Which of 14 crystals of space group P6/mmm has a volume per atom of 30.3 Å³, within 1.0 Å³? To answer this, the volume per atom is computed for each candidate in turn, with PBE in the unnamed code.

Known values of the mean atomic mass for all candidates are given in the table.

```
candidate  mean atomic mass (u)
RuS2                         55
RbRe2                       153
CuH2                         22
LuY3O2                       79
RhRe                        145
In3SbTe2                    120
Li3Os                        53
Zn5O                         57
PtB10                        28
Co4Ge                        62
Al2Co                        38
NaRh2                        76
Ta2AlN2                      83
La2Zr2O                      95
```

Among crystals of space group P6/mmm, earlier calculations indicate that those with a higher mean atomic mass generally also have a larger volume per atom, and the selection was made on this basis.

For the first candidate, RhRe, the volume per atom comes out as 17.6 Å³. To raise the result, a candidate with a higher mean atomic mass is selected: RbRe2 (153 u), giving 30.4 Å³. This crystal is therefore the one sought.